**Shear modulus target across crystals that contain titanium**

Which of 8 crystals that contain titanium has a shear modulus of 22 GPa, within 5 GPa? Candidates are calculated one by one with PET-OMat-S in UPET 0.3.1.

Mean nearest-neighbour distance of the candidates, from earlier calculations:

```json
[
  {"candidate": "TiAl5Co (P4/mmm)", "mean nearest-neighbour distance (Å)": 2.53},
  {"candidate": "Ti2NiIrSi4 (Pm)", "mean nearest-neighbour distance (Å)": 2.42},
  {"candidate": "TiFe2PbO6 (R3)", "mean nearest-neighbour distance (Å)": 2.02},
  {"candidate": "TiNbCo4 (R3m)", "mean nearest-neighbour distance (Å)": 2.48},
  {"candidate": "Ti4CN3 (P4/mmm)", "mean nearest-neighbour distance (Å)": 2.12},
  {"candidate": "Ti2CoCu (Pm)", "mean nearest-neighbour distance (Å)": 2.55},
  {"candidate": "HfTi2N3 (I4/mmm)", "mean nearest-neighbour distance (Å)": 2.11},
  {"candidate": "TiAlAgRu (I-4m2)", "mean nearest-neighbour distance (Å)": 2.67}
]
```

The choice follows a trend seen before in crystals that contain titanium. A larger mean nearest-neighbour distance there mostly means a lower shear modulus.

The first crystal calculated is Ti4CN3, with a shear modulus of 174 GPa.

The result is above target, so Ti2CoCu, with a larger mean nearest-neighbour distance of 2.55 Å, is next. It gives 24 GPa.

The result is close enough to 22 GPa, so this crystal is the one. Search finished.